For NiSi (Pnma), we search for the thickness of a film with (001) faces that brings the mean nearest-neighbour distance to 2.258 Å, accepting any result within 0.001 Å. All runs use PBE in VASP. Runs are available at 5.6, 8.5, 11.3 and 14.1 Å and at no other settings.

We begin at 8.5 Å and obtain 2.284 Å.
The result is higher than wanted. Which way to move is not yet known from one run, so the next calculation is at 11.3 Å. It gives 2.285 Å.
The direction was wrong. A run at 5.6 Å, on the other side, yields 2.259 Å.
That is within the tolerance, and the search stops here, after three runs in total.